**Going through crystals that contain niobium to hit a chosen maximum zone-centre phonon frequency without LO shift**

Out of 8 crystals that contain niobium, which one has a maximum zone-centre phonon frequency without LO shift of 807.4 cm⁻¹, within 20.0 cm⁻¹? We calculate maximum zone-centre phonon frequency without LO shift one candidate at a time with SevenNet-l3i5 in SevenNet 0.13.0.

We already have the mean atomic mass for every candidate, listed below.

```
candidate          mean atomic mass (u)
Ti2NbN3 (Immm)                       38
ZrHf2NbO8 (Amm2)                     56
TaNb3Se8 (P2/m)                      91
Nb4VN5 (I4/m)                        49
TiNbPb2O6 (R3m)                      65
Nb4TlO5F (P4/mmm)                    61
Li2TaNbSe6 (R-3)                     76
Ca2NbBiO6 (Pmm2)                     48
```

For crystals that contain niobium, a higher mean atomic mass has mostly gone with a lower maximum zone-centre phonon frequency without LO shift in earlier results, so that's a useful guide here.

We begin with Li2TaNbSe6 and get a maximum zone-centre phonon frequency without LO shift of 294.8 cm⁻¹. This is too low. A crystal with a lower mean atomic mass is next. This is Ca2NbBiO6, with a mean atomic mass of 48 u. It gives 795.6 cm⁻¹. This one meets the target of 807.4 cm⁻¹ within the tolerance, which makes it the crystal we were after.